Finding which of the crystals that contain oxygen reach a wanted longitudinal speed of sound

Among 16 crystals that contain oxygen, a crystal with a longitudinal speed of sound of 5.211 km/s is sought, with a tolerance of 0.100 km/s. Each candidate is calculated in turn, using SevenNet-0 in SevenNet. Earlier calculations provide the volume per atom of the candidates. The following table summarises them.

```json
[
  {"candidate": "KTiSn2O6", "structure": "Amm2", "volume per atom (Å³)": 19.821},
  {"candidate": "BaGe2PbO6", "structure": "P4/mmm", "volume per atom (Å³)": 12.255},
  {"candidate": "Nb3SbO10", "structure": "Cm", "volume per atom (Å³)": 14.835},
  {"candidate": "Sr2ZrTaO6", "structure": "P4/mmm", "volume per atom (Å³)": 14.139},
  {"candidate": "Mg4CdO5", "structure": "Immm", "volume per atom (Å³)": 10.534},
  {"candidate": "Mg3In2SiO8", "structure": "Cm", "volume per atom (Å³)": 11.773},
  {"candidate": "Na2CuW2O8", "structure": "P-1", "volume per atom (Å³)": 12.865},
  {"candidate": "ScInO3", "structure": "C2/m", "volume per atom (Å³)": 13.065},
  {"candidate": "BaCaHf2O6", "structure": "P4/mmm", "volume per atom (Å³)": 14.324},
  {"candidate": "Li2CoGeO4", "structure": "P2/m", "volume per atom (Å³)": 9.218},
  {"candidate": "Zn2Ga2CdGeO8", "structure": "Cm", "volume per atom (Å³)": 11.683},
  {"candidate": "CeGeO4", "structure": "I4_1/a", "volume per atom (Å³)": 12.425},
  {"candidate": "KBa4Sb3O", "structure": "I4/mcm", "volume per atom (Å³)": 37.310},
  {"candidate": "Y2ScAlO6", "structure": "P-6m2", "volume per atom (Å³)": 13.003},
  {"candidate": "LuTaO4", "structure": "Cmmm", "volume per atom (Å³)": 13.016},
  {"candidate": "LaLuO3", "structure": "Imma", "volume per atom (Å³)": 14.858}
]
```

Earlier results for crystals that contain oxygen show that those with a larger volume per atom mostly have a lower longitudinal speed of sound. This guides the choice of candidates. The first calculation is for KTiSn2O6. It yields a longitudinal speed of sound of 4.456 km/s. A result that is too low calls for a smaller volume per atom. The candidate Nb3SbO10 has 14.835 Å³. It yields 5.332 km/s. A straight line through the last two points indicates a volume per atom of about 15.524 Å³, and LaLuO3, whose volume per atom of 14.858 Å³ is the nearest among the rest, returns 5.180 km/s. The target was 5.211 km/s, and this result lies within the tolerance. This crystal is therefore the one that was sought.